Question: at which biaxial strain in the (0001) plane does the mean nearest-neighbour distance of TiTaNb2N4 (P3m1) reach 2.1511 Å, within 0.0030 Å? Answered by calculations with PBEsol in the unnamed plane-wave code. The calculations can be done at -3, -1.5, 0, +1.5 and +3 % and at no other settings.

Run 1, at +3 %, gives 2.1917 Å. Current value: too high. Since stretching a crystal usually moves its atoms apart, the next setting is 0 %. Result: 2.1639 Å. From a linear estimate through the last two points, the target lies at about −1.4 %. The nearest setting available is −1.5 %, which gives 2.1505 Å. That meets the target 2.1511 Å within tolerance. Search stopped after three runs.